**Tuning the lattice parameter c of Ti2CN (P4/mmm) through the pressure**

At which pressure does the lattice parameter c of Ti2CN (P4/mmm) come to 4.231 Å, within 0.002 Å? This is answered with calculations using PBEsol in VASP. The choice is limited to 0, 2, 4, 6 and 8 GPa, because runs were possible only at these settings.

A first run at 0 GPa results in 4.251 Å. Up to this point the value was too high. It is known that pressure usually shortens the lattice parameters, so the search moved to 2 GPa and obtained 4.241 Å. A straight line through the last two runs reaches the target at about 4.0 GPa. The nearest available setting is 4 GPa, which gives 4.232 Å. The run at 4 GPa gives 4.232 Å, which meets the target of 4.231 Å. In total, three runs were needed.